Biaxial strain in the (110) plane that gives Na3BrCl2 (I4/mmm) the wanted band gap

For Na3BrCl2 (I4/mmm), the band gap depends on the biaxial strain in the (110) plane. This search finds the biaxial strain in the (110) plane that gives a band gap of 4.414 eV, within 0.008 eV. The calculations are done with PBE in GPAW 26.7.0. Only the settings 0, +1, +2 and +3 % are available for runs.

A first calculation is made at 0 %. It returns 4.575 eV. With +1 %, the second run gives 4.519 eV. It is chosen because the first run, made at the end of the range, gave a value that is too high. Only one side of the range was left to search.

The last two results define a straight line. This line meets the target at about +2.9 %. The next run uses the nearest setting, +3 %, and gives 4.410 eV. The result matches the target of 4.414 eV within the tolerance. No further runs are needed.